At which biaxial strain in the (010) plane does the band gap of Ta2O5 (Cmmm) reach 1.867 eV, within 0.020 eV? We answer this with PBEsol calculations in SIESTA. Runs are only possible at the settings -1.2, 0, +1.2 and +2.4 %.

We start at 0 % and obtain 1.976 eV. The value is too high. With a single point the direction is unclear, so we try −1.2 %, which gives 2.074 eV.

The last two runs, joined by a straight line, point to about +1.3 %. The closest setting we can use is +1.2 %, giving 1.874 eV. That is close enough to the target of 1.867 eV, and no further runs are needed.